Sought: the biaxial strain in the (0001) plane that brings the strain normal to the plane of CdSnO3 (R32) to 3.19 %, within 0.30 %. Each run uses r2SCAN in the unnamed code. Only the settings -3, -1.5, +1.5 and +3 % are available for calculation, and no values in between can be run.

The first run, at +1.5 %, gives -1.38 %. It is known that a crystal that is stretched in a plane usually gets thinner across it. Because the current value is too low, the next run used -3 % and obtained 3.11 %. That result is within the tolerance, and the search stops after two runs.